## Finding the uniaxial strain along z at which SiC (wurtzite) reaches a target energy above the undeformed crystal

For SiC (wurtzite), which uniaxial strain along z brings the energy above the undeformed crystal to 2.8 meV/atom? We accept a result within 0.8 meV/atom. Calculations are done with PBE, using the unnamed code. The available settings are -3, -2.4, -1.8, -1.2 and -0.6 %. No other values can be run.

Starting at -0.6 % gives 0.6 meV/atom. The current result is too low. We know that the energy rises as the crystal is deformed further. So we move to -1.2 %. The result there is 2.5 meV/atom. The result lies within the tolerance, so the search is over.